Among 11 crystals that contain aluminium, one with an elastic constant C12 of 57.68 GPa, within 4.00 GPa, is sought. The elastic constant C12 is calculated for one candidate after another with PBEsol in VASP. The candidates are listed below together with their formation energy, taken from earlier calculations.

```
candidate           formation energy (eV/atom)
AlGa4As2P3 (R3m)                        -0.391
Y6AlGaC2 (Fm-3m)                        -0.486
Al2CuAgSe4 (I-4)                        -0.582
HfAl2 (P6/mmm)                          -0.342
AlGaO3 (R-3)                            -2.550
AlAgHg2Te4 (I-42m)                      -0.218
VAlFe2 (Heusler)                        -0.479
Al2Mo (P6/mmm)                          -0.131
AlN (wurtzite)                          -1.520
ScAl5N6 (R3)                            -1.525
Al5InP6 (P31m)                          -0.508
```

For crystals that contain aluminium, a higher formation energy has mostly been found together with a lower elastic constant C12. The next candidate is chosen on this basis. The first candidate is AlGaO3, for which an elastic constant C12 of 166.55 GPa is obtained. The result exceeds the target, and a candidate with a higher formation energy is therefore chosen, namely Al2CuAgSe4 (-0.582 eV/atom). It yields 56.97 GPa. The crystal sought is thus found after two runs.